The Drude plasma energy of PdTe (NiAs type) depends on the biaxial strain in the (0001) plane. Using PBEsol in the unnamed code, we search for the setting that brings it to 6.03 eV, within 0.02 eV. Each run must use one of the following settings: -1.5, -0.75, 0, +0.75 and +1.5 %.

Starting at 0 %, the value comes out as 5.91 eV. This is too low. Since a single run does not show in which direction to proceed, a second run is made at -0.75 %. It gives 5.87 eV. From the last two runs, a linear estimate gives about +2.25 %. The next run is made at +1.5 %, the setting closest to it, with the result 6.13 eV. A linear estimate from the last two runs places the target near +0.63 %. We therefore run at +0.75 %, the closest setting available, and obtain 6.04 eV. With this value the target of 6.03 eV is met within the tolerance, and the search is finished.